Which share of F replaced by H brings the density of BaClF (P4/nmm) to 4.383 g/cm³? We accept results within 0.020 g/cm³. Each run is done with GPAW 26.7.0 at the PBE level. Runs can be done at 0, 25, 50, 75 and 100 % and nowhere else. Any answer has to come from one of these settings.

Starting point: 75 %. This gives 4.129 g/cm³.

This is too low. One run does not show which way to go, so we try 50 % next. It gives 4.222 g/cm³.

A straight line through the last two points hits the target near 7 %. Running at 0 %, the closest setting, gives 4.391 g/cm³.

This value is close enough to the target of 4.383 g/cm³. The search took three runs.